## Adjustment of the Debye temperature of GaN (zinc blende) by share of Ga replaced by In

The following runs, performed with PET-MAD-S 1.6 in UPET, seek the share of Ga replaced by In that brings the Debye temperature of GaN (zinc blende) to 425.55 K, with a tolerance of 10.00 K. Calculations are available only at the following settings: 0, 25, 50, 75 and 100 %.

At 25 %, the initial calculation yields 544.64 K.

The value is too high, and one run alone does not indicate how the setting should change. A second calculation at 75 % yields 423.65 K.

This is close enough to the target of 425.55 K to satisfy the tolerance. The search therefore ends, having required two runs.

If the runs are interpolated, a value of precisely 425.55 K corresponds to a setting of approximately 74.2 %.